Using VASP with r2SCAN, we search for the strain along [111] under uniaxial stress at which the phonon-limited hole mobility at 300 K along the stress of MgSe (rock salt) comes to 84.2 cm²/(V s) within 4.0 cm²/(V s). Mobilities combine HSE06 bands (VASP) with GGA electron–phonon couplings (Quantum ESPRESSO). The calculations are limited to a fixed set of settings, namely -3, -2, -1 and 0 %.

We start at -1 %, which gives 61.8 cm²/(V s).

This is too low, and a single run does not show which way to go, so a second run follows at -2 %. It gives 82.7 cm²/(V s). This is close enough to the target of 84.2 cm²/(V s), within the tolerance, and the search ends after two runs.